Runs with PBE in VASP are used to find the shear strain between [100] and [010] at which the mean nearest-neighbour distance of Cu2Pd5 (C2/m) equals 2.655 Å within 0.003 Å. Calculations are available only at the following settings: 0, +1.8, +3.6 and +5.4 %.

At 0 %, the result is 2.673 Å. Starting at an extreme setting gave a value above the target. The remaining candidates therefore all lie on one side, and +1.8 % is tried next. The result is 2.657 Å. This lies within the tolerance of the target, so the search ends after two runs.